The task was to find the biaxial strain in the (0001) plane that brought the mean nearest-neighbour distance of Sc3In2N5 (R-3m) to 2.299 Å, within 0.001 Å. Calculations were done with CHGNet 0.3.0 in the chgnet package. The available runs covered -1.6, -0.8, 0, +0.8 and +1.6 % and no other settings.

A first run at 0 % gave 2.285 Å. The value was too low. Since stretching a crystal usually moves its atoms apart, the next run used +0.8 %, which gave 2.292 Å.

A straight line through the last two runs reached the target at about +1.60 %. The nearest available setting was +1.6 %, which gave 2.299 Å. This met the target of 2.299 Å within the tolerance after three runs in total.